MoSiGe (I4mm): adjusting biaxial strain in the (001) plane to reach a set strain normal to the plane

Goal: a strain normal to the plane of 0.7 % (within 0.1 %) for MoSiGe (I4mm), reached by changing the biaxial strain in the (001) plane. Calculations were done with LDA in CP2K 2026.2. The possible settings were -3, -1.5, +1.5 and +3 %, and runs were restricted to these.

Starting at −3 %, we obtained 1.5 %. Because a crystal that is stretched in a plane usually gets thinner across it and the last result was too high, the next setting followed directly: +1.5 %. Its run gave −0.6 %. The last two runs, joined by a straight line, pointed to about −1.3 %. The next run was at −1.5 %, the nearest available setting, and gave 0.7 %. That result met the target of 0.7 %, and no further runs were made.